Finding the pressure at which Al2CoNi (P2_1) has a given mean nearest-neighbour distance

Find the pressure for which the mean nearest-neighbour distance of Al2CoNi (P2_1) equals 2.3759 Å, within 0.0020 Å. The calculations use r2SCAN and run in the unnamed plane-wave code. Only the following settings can be computed: 0, 3, 6 and 9 GPa.

The first setting is 6 GPa. The value there is 2.3518 Å. We have a value that is too low. It is known that pressure usually brings the atoms closer together. This points to 3 GPa as the next setting. That run gives 2.3629 Å.

By a linear estimate, the target is reached at about -0.5 GPa. We take 0 GPa, the nearest setting. The run gives 2.3748 Å. This is within the tolerance, so the search ends.